We are looking for a crystal with a formation energy of -1.902 eV/atom, within 0.070 eV/atom, among 9 crystals of space group Immm. The formation energy of each candidate is calculated with r2SCAN in VASP 6.6.1, one by one.

Earlier calculations already give the mean nearest-neighbour distance of each candidate, as listed below.

```
candidate,mean nearest-neighbour distance (Å)
Hf3Ti2C5,2.23
TiSi3O8,1.78
Zr2Hf3N5,2.26
ZrGe3O8,1.91
Ag3SF2,2.38
Ba3Al2In2,3.12
CuAg3Sn2,2.80
Sc3CoC4,1.87
Hf3Ti3Cr2N8,2.12
```

Past results for crystals of space group Immm point the way, since a larger mean nearest-neighbour distance in these crystals has mostly come with a higher formation energy.

The first candidate is CuAg3Sn2, with a formation energy of 0.105 eV/atom. That is too high, so the next pick has a smaller mean nearest-neighbour distance: ZrGe3O8, at 1.91 Å. It gives -2.241 eV/atom. On a straight line through the last two results, the target falls at a mean nearest-neighbour distance of about 2.04 Å. So we try Hf3Ti3Cr2N8, the closest one left at 2.12 Å, and get -1.677 eV/atom. So the search closes without a find. To reach the target of -1.902 eV/atom, the guiding rule and the numbers gathered so far call for a mean nearest-neighbour distance between 1.91 Å and 2.12 Å. None of the candidates left to try sits there, and the nearest value we saw was -1.677 eV/atom, for Hf3Ti3Cr2N8.